The aim is to find which of 11 crystals of four elements has a formation energy of -2.65 eV/atom, within 0.08 eV/atom. The formation energy is calculated with PBE+U in VASP 6.6.1, one candidate at a time. Each candidate's mean atomic mass, which is already available, is given in the table below.

```
candidate            mean atomic mass (u)
Li2Ti2CrO7 (P2_1/m)                 22.80
Eu4LuMo2B7 (Cmmm)                   75.03
Mn2CoSn3O9 (C2/c)                   44.60
MgNiAgF6 (P-31c)                    33.87
Na2Co2O3F2 (C2)                     27.76
CsNb2CoO7 (Pmc2_1)                  44.51
BaMn2Bi2O8 (R-3)                    61.01
TiMn3P4O16 (Pm)                     24.69
Ca3VRuO7 (I4mm)                     32.02
Rb2Fe2O3F2 (C2/m)                   40.96
GdNiIrGe2 (P4/nmm)                 110.68
```

Previous work on crystals of four elements indicates that a higher mean atomic mass usually accompanies a higher formation energy. This relation helps decide which candidate to try next.

1. We begin with CsNb2CoO7, for which the calculation gives -2.45 eV/atom.
2. The result lies above the target, so the next choice is Rb2Fe2O3F2, with a lower mean atomic mass of 40.96 u. This gives -2.18 eV/atom.
3. The result for Rb2Fe2O3F2 moved away from the target, contrary to the rule of thumb, so the mean atomic mass is evidently not all that counts. The search continues. As the result exceeds the target, we turn to a crystal with a lower mean atomic mass, namely Na2Co2O3F2 (27.76 u), which yields -1.87 eV/atom.
4. The result for Na2Co2O3F2 went in the opposite direction to what the rule of thumb suggests, so the mean atomic mass is not the whole story. We go on with the search. Since the last result is too high, Li2Ti2CrO7 is chosen next for its lower mean atomic mass of 22.80 u. The calculation gives -2.83 eV/atom.
5. As the result falls short of the target, we turn to a crystal with a higher mean atomic mass, namely TiMn3P4O16 (24.69 u), which yields -2.64 eV/atom.

The result falls within the tolerance, so this crystal is the one sought, found after five runs.